The aim is to identify, among 11 crystals of space group Im-3 that contain antimony, a crystal whose maximum atomic spin moment is 0.84 μB to within 0.07 μB. Candidates are calculated one after another with PBE using VASP 6.6.1.

For reference, the volumes per atom of the candidates, taken from earlier calculations, are as follows.

| candidate | volume per atom (Å³) |
|---|---|
| Co4SnSb12 | 22.9 |
| KCr4Sb12 | 25.8 |
| SrFe4Sb12 | 23.0 |
| LaCo4Sb12 | 23.0 |
| KFe4Sb12 | 23.1 |
| FeSb3 | 24.1 |
| CaNi4Sb12 | 23.8 |
| KCo4Sb12 | 22.9 |
| CaV4Sb12 | 26.3 |
| NaFe4Sb12 | 22.9 |
| LaFe4Sb12 | 22.8 |

Among crystals of space group Im-3 that contain antimony, a larger volume per atom has mostly gone with a larger maximum atomic spin moment in earlier results, and the search uses this as a guide. The first calculation, for KCr4Sb12, yields 2.74 μB. As the result exceeds the target, the next candidate should have a smaller volume per atom. KFe4Sb12, with 23.1 Å³, yields 0.83 μB. As the result falls within the tolerance, this crystal is the one the search was for.